The question was at which pressure the minimum direct gap of KTi2BiO6 (Fm-3m) reached 3.35 eV, within 0.01 eV. We answered it with HSE06+D3(BJ)-ATM calculations in the unnamed plane-wave code. The crystal structures had been relaxed with r2SCAN before these calculations. Runs were possible only at 0, 2, 4, 6 and 8 GPa.

The search began at 0 GPa, which gave 3.26 eV. The first run had used the setting at one end of the range. Its result was too low. Only settings on one side were left. The next was 2 GPa. It gave 3.30 eV. From the last two runs, a straight line gave about 4.5 GPa. We took 4 GPa, the closest available. It gave 3.35 eV. That met the tolerance. The search was over after three runs.

The table below lists all runs in the order they were made.

| pressure (GPa) | minimum direct gap (eV) |
|---|---|
| 0 | 3.26 |
| 2 | 3.30 |
| 4 | 3.35 |